# SrSnO3 (I4/mcm): finding the pressure for a given density

The task is to find the pressure at which SrSnO3 (I4/mcm) has a density of 6.38 g/cm³, within 0.01 g/cm³. The runs use HSE06 in VASP 6.6.1. Only the following settings are available: 0, 1.5, 3 and 6 GPa.

The search begins at 1.5 GPa, with a result of 6.45 g/cm³.

Because pressure raises the density and the current value is too high, the next setting to try is 0 GPa. This yields 6.39 g/cm³.

That meets the tolerance, and the search stops after two runs.